Screening films that contain sodium for a chosen work function

Task: among 9 films that contain sodium, find one whose work function is 3.446 eV, within 0.020 eV. Candidates are computed one after another. We use PBEsol in GPAW.

The mean nearest-neighbour distance of every candidate is known from earlier calculations. It is shown below.

| candidate | crystal structure | film | mean nearest-neighbour distance (Å) |
|---|---|---|---|
| NaScCdHg(110) | P4mm | 7.4 Å | 2.9447 |
| NaYBi(100) | I4/mmm | 9.6 Å | 3.1319 |
| NaAs(100) | P2_12_12_1 | 8.9 Å | 2.6867 |
| Na2Li4InSb(10-10) | R-3m | 5.6 Å | 2.8252 |
| CsNa2Bi(110) | Heusler | 8.6 Å | 3.3865 |
| KNa2Bi(10-10) | – | 9 Å, K at the surface | 3.0673 |
| Na3Bi(10-10) | P6_3/mmc | 9.4 Å | 3.0178 |
| NaAlGe(100) | P4/nmm | 8.3 Å | 2.7298 |
| Na3Zr3Al2(0001) | – | 10 Å, Na at the surface | 2.9599 |

For films that contain sodium, mean nearest-neighbour distances and work functions mostly move in opposite directions in earlier results. So a larger mean nearest-neighbour distance points to a smaller work function. The choice follows this rule.

First candidate: NaAlGe(100), with a work function of 3.259 eV. This is too low. So a crystal with a smaller mean nearest-neighbour distance comes next. That is NaAs(100), with a mean nearest-neighbour distance of 2.6867 Å. It gives 3.439 eV. This matches the target of 3.446 eV. The crystal sought is found after two runs.